At what thickness of a film with (11-20) faces does the electron affinity of NaBiS2 (R-3m) come to 2.50 eV, within a tolerance of 0.04 eV? This is settled by calculations at the PBE+D3(BJ) level in VASP. Structural relaxation had been carried out in advance with PBEsol. Calculations are, however, available only at 4, 8, 12 and 16.1 Å, so the answer must be drawn from these settings alone.

Starting at 8 Å, one obtains 2.90 eV. To learn how the value responds, a second calculation is carried out at 16.1 Å, the first having come out too high. It yields 3.24 eV. Since the previous step led away from the target, the setting is taken to 4 Å on the other side, where the result is 2.50 eV. This agrees with the target of 2.50 eV to within the tolerance, and the search ends after three runs.